The transverse strain of CdS (zinc blende) as a function of strain along [110] under uniaxial stress: search for the target value

For CdS (zinc blende), the strain along [110] under uniaxial stress giving a transverse strain of 0.333 % within 0.070 % is located with PET-OMAD-S calculations in UPET. Only -2, -1, +1 and +2 % are supported as settings for new runs.

A first run is made at -2 %, giving 0.720 %. It is known that a crystal that is stretched in one direction usually shrinks across it. With the current value too high, +1 % was therefore chosen next, and -0.373 % was obtained. A linear estimate from the last two runs puts the target near -0.9 %. At -1 %, the closest setting available, 0.363 % is obtained. With this, 0.333 % is matched within the tolerance after three runs, and the search is closed.